The task is to find, among 11 crystals of two elements, one with a minimum optical phonon frequency of 50.4 cm⁻¹ ± 5.0 cm⁻¹. Candidates are calculated one after another with r2SCAN in the unnamed plane-wave code.

Earlier calculations give the volume per atom for every candidate, as the following table shows.

| candidate | structure | volume per atom (Å³) |
|---|---|---|
| Th2Ge | I4/mcm | 27.980 |
| GaN | R3m | 11.372 |
| TaC | P6_3/mmc | 13.029 |
| WMo3 | Fm-3m | 15.707 |
| Nb8Cr | I4/mmm | 17.305 |
| NbB2 | P6/mmm | 9.232 |
| CuRu3 | P-6m2 | 13.218 |
| RuSi | P2_13 | 13.018 |
| AlW3 | Pm-3n | 15.358 |
| In2Co | P4/mmm | 19.171 |
| PbO2 | rutile | 14.106 |

Among crystals of two elements, a larger volume per atom has mostly gone together with a lower minimum optical phonon frequency in earlier results. The search uses this as a guide.

The first run is for In2Co and gives 80.7 cm⁻¹. The value is too high. We move to a larger volume per atom and take Th2Ge (27.980 Å³), which gives 50.1 cm⁻¹. With this the search is complete. This crystal meets the target of 50.4 cm⁻¹ within the tolerance.